Problem: determine the biaxial strain in the (001) plane that gives SrCa2F6 (I4/mmm) a strain normal to the plane of −1.12 % ± 0.10 %. Method: PBE, as run in the unnamed code. The admissible settings are -2, -1, +1 and +2 %, and no values between them are computed.

The search starts at +1 %. The result there is −0.54 %. The value so far is too high. Since a crystal that is stretched in a plane usually gets thinner across it, the next setting is +2 %, which gives −1.06 %. This meets the target of −1.12 % within the tolerance. The search is complete.